**Finding the share of Hf replaced by Sc that gives HfN (rock salt) a chosen entropy at 298 K**

For HfN (rock salt), the share of Hf replaced by Sc is sought at which the entropy at 298 K comes to 14.9 J/(K·mol of atoms) (within 0.3 J/(K·mol of atoms)). The runs use PBEsol in Quantum ESPRESSO. Runs are possible only at the following settings: 0, 25, 50, 75 and 100 %.

The search starts at 50 %, which gives 17.4 J/(K·mol of atoms). The value is above the target, but one run cannot show the direction. At 25 % the result is 19.4 J/(K·mol of atoms).

Drawing a straight line through the last two results puts the target near 81 %. The run at 75 %, the nearest setting, gives 15.9 J/(K·mol of atoms). By a straight line through the last two points, the target lies at about 89 %. 100 % is nearest and gives 15.0 J/(K·mol of atoms). That is within the tolerance. The search stops here, after four runs.

Summary of all runs, in chronological order:

```
share replaced (%)  entropy at 298 K (J/(K·mol of atoms))
50                                                   17.4
25                                                   19.4
75                                                   15.9
100                                                  15.0
```